The aim is to find a crystal among 10 crystals of three elements whose maximum zone-centre phonon frequency without LO shift is 395.27 cm⁻¹, accurate to 2.00 cm⁻¹. Candidates are run one at a time with EAM in LAMMPS. We already have the mean atomic mass for all the candidates. It is given in the table below.

| candidate | structure | mean atomic mass (u) |
|---|---|---|
| CoPd6Pt | R-3m | 111.57 |
| Zr2FePd3 | R-3m | 92.93 |
| Al3Cu4Ag3 | P3m1 | 65.87 |
| Fe2NiCu2 | Immm | 59.50 |
| Al8CoNi7 | Pmmm | 42.85 |
| TaW2Mo3 | Pm | 139.41 |
| Co2NiAg | P4mm | 71.11 |
| Fe2Co3Pt3 | P-4m2 | 109.22 |
| Co2Ni3Cu2 | R3m | 60.15 |
| Fe2CoPd | R3m | 69.26 |

The choice is guided by earlier results for crystals of three elements, in which candidates with a higher mean atomic mass mostly have a lower maximum zone-centre phonon frequency without LO shift. We start with TaW2Mo3, which gives 266.05 cm⁻¹. Too low, then, so we look for a lower mean atomic mass and pick Co2Ni3Cu2 (60.15 u). The result is 309.58 cm⁻¹. The value falls short of the target, which points to a lower mean atomic mass. The next candidate is Al8CoNi7, with 42.85 u, giving 395.61 cm⁻¹. That makes this the crystal we were after, and the search is complete.